# Finding the biaxial strain in the (001) plane that gives TiO2 (I4_1/amd) a chosen volume per atom

Buckingham calculations in LAMMPS are used to find the biaxial strain in the (001) plane at which the volume per atom of TiO2 (I4_1/amd) equals 11.45 Å³ to within 0.02 Å³. Runs are available at -2, -1, 0, +1 and +2 % and at no other settings.

Starting at +2 %, we get a result of 11.59 Å³. The value obtained so far is too high. Since stretching a crystal usually gives it more volume, the next run uses 0 %, which gives 11.34 Å³. The linear estimate from the last two runs is about +0.9 %. The nearest setting we can use is +1 %, and it gives 11.46 Å³. With this result inside the tolerance, we stop after three runs.